Finding a crystal with a chosen longitudinal speed of sound among crystals of four elements

Which of 12 crystals of four elements has a longitudinal speed of sound of 7.037 km/s, within 0.100 km/s? The longitudinal speed of sound is calculated for one candidate at a time with PBEsol in VASP 6.6.1.

For each candidate, the mean atomic mass is already known:

| candidate | structure | mean atomic mass (u) |
|---|---|---|
| LiIn3As2Se2 | P-4m2 | 82.4 |
| Ga4InSbAs4 | R3m | 81.5 |
| HfGe2SnO8 | Cmmm | 47.5 |
| NbW2CN2 | P-6m2 | 83.4 |
| Li2TaBiO6 | R3 | 50.0 |
| TiNiRuSi2 | I-4m2 | 52.8 |
| TaPb2BiO6 | C2/m | 90.0 |
| Nb2Cr2CN | P4mm | 52.6 |
| Hf3TiNi4Sn4 | P-43m | 107.7 |
| BaNaZr2O6 | P4/mmm | 43.9 |
| BaZrAl2O6 | P2_1/c | 37.9 |
| AlIn4As3P2 | C2 | 77.3 |

Among crystals of four elements, a higher mean atomic mass has mostly gone with a lower longitudinal speed of sound in earlier results, and the search uses this as a guide.

The first candidate is Hf3TiNi4Sn4, with a longitudinal speed of sound of 4.990 km/s. That is too low, so a crystal with a lower mean atomic mass comes next: AlIn4As3P2, whose mean atomic mass is 77.3 u. It gives 4.619 km/s. Contrary to the rule of thumb, AlIn4As3P2 took the value further from the target. The mean atomic mass is evidently not the only factor, and the search goes on. Since the value is too low, the search turns to a lower mean atomic mass, choosing BaNaZr2O6 (43.9 u). It gives 7.047 km/s. This crystal is the one that was looked for, so the search ends after three runs.